Screening crystals that contain niobium for a target elastic constant C33

The task is to find, among 12 crystals that contain niobium, a crystal whose elastic constant C33 is 340.3 GPa within 10.0 GPa. We use PET-OMat-S in UPET and calculate one candidate after the other. From earlier calculations we already know the volume per atom of every candidate. Here they are:

```
candidate            volume per atom (Å³)
Hf2Nb3N5 (P-6m2)                    11.42
NbCrC2 (P4/mmm)                     10.35
Ti2NbCN2 (P3m1)                     10.29
Nb2Al3Ni (P6_3/mmc)                 15.01
Zr2Nb3N5 (P-6m2)                    11.58
Nb2BP (P6_3/mmc)                    14.32
TaNbGaCo3 (P-6m2)                   13.28
NbVC (P3m1)                         12.63
NbWB4 (P-6m2)                        9.59
TiNbCoRu (P4mm)                     14.69
Nb2Co3Ru (P6_3/mmc)                 13.38
NbSi4C5 (R3m)                       11.26
```

We pick candidates with one trend in mind. In earlier results for crystals that contain niobium, a larger volume per atom mostly came with a lower elastic constant C33.

We start with NbVC. Its elastic constant C33 is 358.8 GPa. The value is too high, so we choose TaNbGaCo3, which has a larger volume per atom of 13.28 Å³. The calculation gives 340.2 GPa. This is within the tolerance, so this crystal is the one we were looking for.